Calculations with MACE-MPA-0 in MACE were used to find the share of Ge replaced by Si that brought the maximum zone-centre vibration frequency of Ge (diamond) to 398.9 cm⁻¹, within 7.0 cm⁻¹. Runs were possible only at 0, 37.5, 62.5, 75 and 100 %.

The series began at 62.5 %, with a result of 373.6 cm⁻¹.

Since the value was too low and one run gave no direction, the next run was placed at 100 %. Result: 423.1 cm⁻¹.

Fitting a straight line to the last two runs gave about 82 %. The closest setting on hand, 75 %, was run next and gave 397.0 cm⁻¹.

This result was close enough to the target of 398.9 cm⁻¹, within the tolerance, and the search was finished.